This page tracks a search through 10 hafnium-doped crystals that contain oxygen for a change in volume per atom of 1.327 % within 0.090 %, with each candidate calculated separately in SevenNet at the SevenNet-0+D3(BJ) level. We start from the distance to the site's neighbours of each candidate, which earlier calculations provide, as shown in the following table.

```
candidate  crystal structure                      defect  mean distance to neighbours (Å)
YAsO4                 I4_1/a  Hf-doped, cell of 24 atoms                           2.2403
YScTa2O8                  P2  Hf-doped, cell of 48 atoms                           2.1126
Y2AlGaO6                  R3  Hf-doped, cell of 40 atoms                           2.1220
LiTaO3                   R3c  Hf-doped, cell of 40 atoms                           2.0717
K2TaNbO6                 R3m  Hf-doped, cell of 40 atoms                           2.0823
NaScSe2O6               Pnma  Hf-doped, cell of 40 atoms                           2.0791
BaTiO3                   R3m  Hf-doped, cell of 35 atoms                           2.0427
Sc2TaNbO8                 P2  Hf-doped, cell of 24 atoms                           2.0902
LuTa2InO8                 P2  Hf-doped, cell of 48 atoms                           2.1064
Li2TaNbO6                 R3  Hf-doped, cell of 40 atoms                           2.0743
```

For hafnium-doped crystals that contain oxygen, earlier results suggest that the distance to the site's neighbours and the change in volume per atom mostly move in opposite directions, so those with a larger distance to the site's neighbours tend to have a smaller change in volume per atom. This guides the choice.

Starting with Hf-doped K2TaNbO6, the change in volume per atom is 1.135 %. Because the result is too low, we choose Hf-doped Li2TaNbO6 next, whose distance to the site's neighbours of 2.0743 Å is smaller. Its value is 0.601 %. For Hf-doped Li2TaNbO6 the result went away from the target despite its distance to the site's neighbours, a reminder that the rule of thumb is only rough. The search continues. Because the result is too low, we choose Hf-doped BaTiO3 next, whose distance to the site's neighbours of 2.0427 Å is smaller. Its value is 1.340 %. That matches the target of 1.327 % closely enough, and this crystal is the one the search was after.